We want to find, among 13 films that contain tin, one whose surface energy is 1.316 J/m² to within 0.030 J/m². Each candidate is calculated in turn with LDA in VASP 6.6.1. Earlier calculations provide the mean nearest-neighbour distance of each candidate, and we list these values here.

| candidate | crystal structure | film | mean nearest-neighbour distance (Å) |
|---|---|---|---|
| ZrSnS4(110) | Imma | 7.6 Å | 2.433 |
| SnSiO4(010) | Cmmm | 6.4 Å | 1.837 |
| Sr2TiSnO6(100) | I4/m | 5.5 Å | 1.990 |
| Mg3Sn(0001) | P6_3/mmc | 10.3 Å | 3.058 |
| SnPbSb2(11-20) | R3m | 6.2 Å | 2.950 |
| MoSnO4(100) | Cmmm | 9.9 Å | 1.983 |
| PtSn4(001) | Ccce | 9.6 Å | 2.665 |
| SnPbTe2(11-20) | R-3m | 6.7 Å | 3.065 |
| HfSnS3(010) | Pnma | 5.5 Å | 2.435 |
| CoNiSiSn(110) | P4mm | 6.8 Å | 2.314 |
| MgSnO3(11-20) | R-3 | 5.2 Å | 1.987 |
| AgAuSn2(10-10) | P-3m1 | 3.7 Å | 2.686 |
| NaSnP(11-20) | P6_3mc | 5.8 Å | 2.600 |

In earlier results for films that contain tin, the mean nearest-neighbour distance and the surface energy mostly move in opposite directions, those with a larger mean nearest-neighbour distance having a lower surface energy. We follow this trend in choosing.

The first candidate is Mg3Sn(0001), and its surface energy comes out as 0.564 J/m². That falls short, so a crystal with a smaller mean nearest-neighbour distance is next. For Sr2TiSnO6(100), with a mean nearest-neighbour distance of 1.990 Å, we find 1.181 J/m². The value lies below the target, so the next candidate should have a smaller mean nearest-neighbour distance. We choose SnSiO4(010) (1.837 Å) and obtain 1.296 J/m². The result agrees with 1.316 J/m² within the tolerance, so this is the crystal that was sought.